For BaSrZrHfO6 (F-43m), we searched for the biaxial strain in the (001) plane at which the mean nearest-neighbour distance equals 2.2646 Å to within 0.0020 Å, using PBE as implemented in VASP. Only the settings -2, -1, 0, +1 and +2 % are accessible in these calculations.

Starting at 0 %, we obtain 2.2598 Å. At this point the value is too low. It is known that stretching a crystal usually moves its atoms apart. Following this, we chose +2 %, which gives 2.2716 Å.

Fitting a straight line to the last two points gives an estimate of about +0.8 %. The next run is at the nearest available setting, +1 %, and gives 2.2655 Å. The result falls within the tolerance, which completes the search after three runs.

The table below lists all runs described above, in the order in which they were carried out.

| strain (%) | mean nearest-neighbour distance (Å) |
|---|---|
| 0 | 2.2598 |
| 2 | 2.2716 |
| 1 | 2.2655 |